Using PBEsol in VASP 6.6.1, I calculate the formation energy of one candidate at a time, looking among 11 crystals of space group Pmmn for a value of -2.3417 eV/atom within 0.1000 eV/atom. Earlier calculations give the mean nearest-neighbour distance of each candidate:

```
candidate  mean nearest-neighbour distance (Å)
SnPbOF2                                  2.281
TiNb                                     2.704
V2O5                                     1.696
ZrTiSi2                                  2.605
KAgBr2                                   2.876
InAu3                                    2.905
TiTa                                     2.740
TiV                                      2.572
ScInN2                                   2.240
LiV2O5                                   1.775
CuAg2Sn                                  2.833
```

For crystals of space group Pmmn, earlier results show mean nearest-neighbour distance and formation energy mostly rising together: a larger mean nearest-neighbour distance usually means a higher formation energy. I pick candidates accordingly.

The first candidate is TiTa, and its formation energy comes out as 0.1128 eV/atom. That is too high, so I turn to a crystal with a smaller mean nearest-neighbour distance: LiV2O5, at 1.775 Å. It gives -2.3970 eV/atom. This crystal fits the requirement. Search complete.